This search goes through 8 crystals that contain lithium to find one with an effective hole mass of 1.29 mₑ, within 0.05 mₑ. The effective hole mass is calculated for one candidate at a time, using PBE+D3(BJ) in VASP 6.6.1. The structures used here come from an earlier relaxation with PBE.

Earlier calculations give the band gap for each candidate:

```
candidate            band gap (eV)
LiAgF2 (R-3m)                  1.9
Na2Li2SeS3 (P3m1)              0.9
Na2Li2Se3S (P3m1)              0.5
NaLiS2 (P3m1)                  1.2
SrLi8MgB4O12 (P2/m)            4.6
BaSrLi8B4O12 (Cmmm)            4.1
NaLiSeS (P3m1)                 0.6
NaLiSe2 (P3m1)                 0.3
```

Among crystals that contain lithium, a larger band gap has mostly gone together with a larger effective hole mass in earlier results, which helps guide the choice here.

1. We start with SrLi8MgB4O12, which gives 5.52 mₑ.
2. That is too high, so we pick a crystal with a smaller band gap next: NaLiSe2, whose band gap is 0.3 eV. It gives 1.00 mₑ.
3. From the last two results, a straight line suggests a band gap of about 0.6 eV. Among the remaining crystals, NaLiSeS with 0.6 eV is closest. It gives 1.34 mₑ.

This crystal meets the target of 1.29 mₑ within the tolerance, and the search ends.